The aim is to find the pressure that brings the mean nearest-neighbour distance of Ge (diamond) to 2.443 Å, to within 0.001 Å. Each run is a calculation with LDA in SIESTA 5.4.2. Calculations are available only at 0, 0.5, 1 and 2 GPa.

The calculation at 0 GPa, the first in the series, gives 2.455 Å. So far the value is too high. It is known that pressure usually brings the atoms closer together, and this points to 0.5 GPa as the next setting. The calculation there gives 2.449 Å. By a linear estimate from the last two runs, the target lies at about 1.00 GPa. The closest setting that can be used is 1 GPa, and it gives 2.444 Å. That is close enough to the target of 2.443 Å, and the search stops here.